Among 9 crystals of three elements, a crystal with a transverse speed of sound of 4.785 km/s, within 0.100 km/s, is sought. Each transverse speed of sound comes from a PET-OMAD-S calculation in UPET, done one candidate after another.

Each candidate's mean atomic mass is known beforehand and shown in the table below.

| candidate | structure | mean atomic mass (u) |
|---|---|---|
| ZrTa3Si4 | Pmm2 | 93 |
| Hf3Si3N8 | P-6 | 52 |
| Cs4SnTe4 | P-43m | 129 |
| W3Mo5N8 | P-6m2 | 71 |
| Cd2TeSe | P-4m2 | 108 |
| ZrTaC2 | P4/mmm | 74 |
| NaAgTe | P4/nmm | 86 |
| GaAlN2 | R3m | 31 |
| WSi3O8 | Cmmm | 33 |

Among crystals of three elements, a higher mean atomic mass has mostly gone with a lower transverse speed of sound in earlier results. The search uses this as a guide.

The first candidate is NaAgTe, with a transverse speed of sound of 1.435 km/s.

Too low. Next comes GaAlN2, whose mean atomic mass is lower at 31 u, and it gives 4.761 km/s.

This matches the target of 4.785 km/s within the tolerance, and after two runs the crystal sought has been found.